We now ask at which biaxial strain in the (0001) plane the band gap of GaAs (wurtzite) reaches 0.42 eV, to within 0.01 eV, and we answer this with calculations using PBE+D3(BJ) in GPAW 26.7.0. In answering this, we are restricted to the settings at which a run can be made, namely -2.4, -1.2, 0, +1.2 and +2.4 %.

The first run, at 0 %, gives 0.39 eV. That lies below the target. With only one run we do not yet know which way to move, so we add a run at +1.2 %, which yields 0.30 eV. Since the last step took us away from the target, we try -1.2 %, on the opposite side, where the calculation gives 0.46 eV. The neighbouring settings -1.2 % and 0 % give results on either side of the target of 0.42 eV, yet neither falls within the tolerance. The closer of the two is 0 %, with 0.39 eV, and a straight line between the two results would reach the target at about -0.5 %.

The table below collects all of the runs just described, listed in the order in which they were carried out.

| strain (%) | band gap (eV) |
|---|---|
| 0 | 0.39 |
| 1.2 | 0.30 |
| -1.2 | 0.46 |